The question here is what pressure brings the lattice parameter a of ZrHf3N2 (Amm2) to 3.192 Å, to within 0.004 Å. Calculations with AM05 in SIESTA 5.4.2 answer it. The settings we could run are 0, 5, 10, 15 and 20 GPa. Nothing in between was computed.

First run at 5 GPa: 3.215 Å. Pressure usually shortens the lattice parameters. Given that the value is too high, 10 GPa is the sensible next setting, and it gives 3.194 Å. That meets the target of 3.192 Å within the tolerance. The search is finished.